### Matching a wanted volume per atom within crystals of space group P3m1

Among 14 crystals of space group P3m1, one with a volume per atom of 35.440 Å³ (tolerance 0.500 Å³) is sought. Each candidate is calculated separately, PET-OMAD-S+D3(BJ) in UPET. Candidates with their known mean atomic mass:

| candidate | mean atomic mass (u) |
|---|---|
| Al2GaSb3 | 81.5 |
| AlGa2Sb3 | 88.6 |
| LaYO3 | 55.2 |
| AlGa2P3 | 43.2 |
| WMoTe2S2 | 99.9 |
| Zn3CdO4 | 46.6 |
| SrGaGeH | 57.7 |
| Al3GaTe2SeS | 64.6 |
| AlIn2P3 | 58.3 |
| AlGa2As3 | 65.2 |
| CdPbTeSe | 131.5 |
| Zn2PCl | 49.3 |
| GaInSbAs | 95.3 |
| W2Mo2TeS7 | 76.0 |

Earlier results for crystals of space group P3m1 show that those with a higher mean atomic mass mostly have a larger volume per atom. This guides the choice of the next candidate.

Starting with W2Mo2TeS7: 17.152 Å³.

To bring the value up, CdPbTeSe is chosen for its higher mean atomic mass (131.5 u). Result: 35.717 Å³.

This crystal is the one that was looked for, and the search ends.